The question was at which strain along [100] under uniaxial stress the band gap of La2ZrTiO7 (Cmc2_1) would come to 3.125 eV, with a tolerance of 0.020 eV. Calculations with PBEsol in VASP were used to answer it. Runs were limited to -2, -1, 0, +1 and +2 %, and the answer was sought among these settings only.

At +2 %, the first calculation gave 2.860 eV. The first result, obtained at the end of the available range, was too low. Only one direction was left to search, and +1 % was tried next. It gave 2.908 eV.

The change was in the right direction but too small, so we went on to 0 % and obtained 3.035 eV. Drawing a straight line through the last two results gave about −0.7 % for the target. The run at −1 %, the nearest possible setting, gave 3.126 eV. This met the requirement, and no further runs were made.

The table below lists all runs described above, in the order in which they were made.

```
strain (%)  band gap (eV)
2                   2.860
1                   2.908
0                   3.035
−1                  3.126
```